**Screening of films that contain oxygen for a given minimum direct gap**

Among 10 films that contain oxygen, we searched for one with a minimum direct gap of 5.12 eV to within 0.10 eV. Each candidate was calculated in turn with PBEsol as implemented in VASP. The table below lists the mean nearest-neighbour distance of each candidate, taken from earlier calculations.

| candidate | crystal structure | film | mean nearest-neighbour distance (Å) |
|---|---|---|---|
| ZnO(10-10) | wurtzite | 5.6 Å | 1.88 |
| BaSeO3(100) | P2_1/m | 8.9 Å | 1.90 |
| SiO2(0001) | P3_221 | 5.5 Å | 1.58 |
| Cs2O(11-20) | R-3m | 8.3 Å | 2.63 |
| Li2SiO3(110) | Cmc2_1 | 4.7 Å | 1.69 |
| LaBO3(010) | – | 8 Å, O at the surface | 1.57 |
| Li2CO3(001) | C2/c | 5.6 Å | 1.48 |
| SnO2(10-10) | P3_121 | 10.6 Å | 1.98 |
| Ba2TaBiO6(010) | C2/m | 6.0 Å | 2.11 |
| MgZn2O3(010) | Imm2 | 19.4 Å | 1.95 |

The search is guided by a trend seen in earlier results for films that contain oxygen. In these, a larger mean nearest-neighbour distance is mostly accompanied by a smaller minimum direct gap.

1. Li2SiO3(110) was calculated first and gave a minimum direct gap of 3.94 eV.
2. Since the value was below the target, we chose a crystal with a smaller mean nearest-neighbour distance. The choice was Li2CO3(001), at 1.48 Å, which gave 5.14 eV.

It is therefore the crystal that was looked for. The search required two runs.